**Which of the crystals of space group Cm has the wanted band gap**

Which of these 10 crystals of space group Cm reaches a band gap of 2.160 eV, to within 0.100 eV? Candidates were calculated one by one, LDA in VASP 6.6.1. Geometries come from an earlier relaxation with PBE.

The table lists the candidates and their mean atomic mass, which is known in advance.

```
candidate    mean atomic mass (u)
Al3GaO6                        25
Ga2SiGeO7                      32
Ga2Ni3Sn2                      79
Al3BiO6                        39
In2SiGeO7                      40
Ga2Pt3Sn2                     137
Ti6TaVC4                       47
ZnNiAgPd                       85
Ga2Pd3Sn2                      99
Al2Ga2InAs5                    68
```

Among crystals of space group Cm, a higher mean atomic mass has mostly gone with a smaller band gap in earlier results, so the search uses that.

Starting with Al3GaO6, the band gap comes out as 3.436 eV.

That is above target. Next is Al2Ga2InAs5, with a higher mean atomic mass of 68 u. Result: 0.360 eV.

Fitting a line through the last two results gives a mean atomic mass of roughly 43 u. Of the remaining crystals, In2SiGeO7 comes closest with 40 u, and gives 2.150 eV.

This crystal meets the target within the tolerance. Total: three runs.